Among 13 crystals that contain potassium, a crystal with an effective hole mass of 0.755 mₑ, to within 0.060 mₑ, was sought. Candidates were calculated one after another with MS2, using VASP 6.6.1.

The following table records the band gap of the candidates, taken from calculations made earlier.

| candidate | structure | band gap (eV) |
|---|---|---|
| KAs4IO6 | P6/mmm | 2.7 |
| KNbS3 | R3m | 0.6 |
| KTaS3 | R3m | 0.8 |
| KAs4BrO6 | P6/mmm | 3.3 |
| KAs4ClO6 | P6/mmm | 3.7 |
| KLaZr2O6 | I-42m | 4.0 |
| K3NaW2O6 | P-3 | 2.2 |
| K3NaTe2O6 | P-3 | 3.7 |
| K4TaNb3S12 | R3m | 0.6 |
| K4Ta3NbS12 | R3m | 0.7 |
| KLiNb2O6 | R32 | 2.1 |
| KTlBr2 | P-3m1 | 3.6 |
| K2Y2S3O | Pm | 2.7 |

The choice of candidates was guided by earlier results for crystals that contain potassium, in which the effective hole mass was mostly larger where the band gap was larger.

The search began with KAs4IO6, which gave an effective hole mass of 0.921 mₑ. As the value exceeded the target, the next candidate was K3NaW2O6, whose band gap was smaller at 2.2 eV. The result was 3.115 mₑ. The result for K3NaW2O6 moved away from the target, contrary to the rule of thumb, which showed that the band gap was not the only factor. To lower the result, a candidate with a smaller band gap was selected, namely KNbS3 (0.6 eV). It gave 0.696 mₑ. This crystal satisfied the requirement of 0.755 mₑ, and the search closed after three runs.